**Selecting crystals that contain cadmium by their band gap: a worked example**

The question is which of 13 crystals that contain cadmium reaches a band gap of 1.8 eV, to within 0.1 eV. Each candidate is calculated separately with HISS+SOC, using the unnamed code. The structures used here are not relaxed with the same method. They were relaxed earlier with r2SCAN. Below, the candidates are listed together with their mean atomic mass, which is known beforehand.

| candidate | mean atomic mass (u) |
|---|---|
| Mg2BeCd2Te5 (R3m) | 92 |
| Cd3Se2S (C2/m) | 88 |
| Mg2Cd2HgTe5 (R3m) | 111 |
| Mg3Be2CdTe6 (Cm) | 81 |
| Cd2Ge2Sb3P (C2) | 96 |
| CdTe (wurtzite) | 120 |
| ZnCd2S3 (P3m1) | 64 |
| ZnCd2Te3 (P3m1) | 112 |
| Mg2ZnCd2Te5 (R3m) | 98 |
| Zn5CdTe6 (P31m) | 100 |
| Cd4Bi2O (I4/mmm) | 126 |
| Be5CdTe6 (P31m) | 77 |
| Mg5CdTe6 (P31m) | 83 |

To decide which candidate to try, we use what is known about crystals that contain cadmium. Earlier results show that those with a higher mean atomic mass mostly have a smaller band gap.

The first calculation is for Mg3Be2CdTe6 and gives 3.0 eV.

The result is above the target. The next choice is a crystal with a higher mean atomic mass: Zn5CdTe6, at 100 u. It gives 2.1 eV.

Linear estimate from the last two results: mean atomic mass about 106 u. The nearest remaining candidate, Mg2Cd2HgTe5 at 111 u, gives 1.3 eV.

The search stops after three runs without a result. According to the results so far and the guiding rule, the mean atomic mass of the wanted crystal should lie between 100 u and 111 u. No candidate left untried lies within this interval. The closest value came from Zn5CdTe6: 2.1 eV.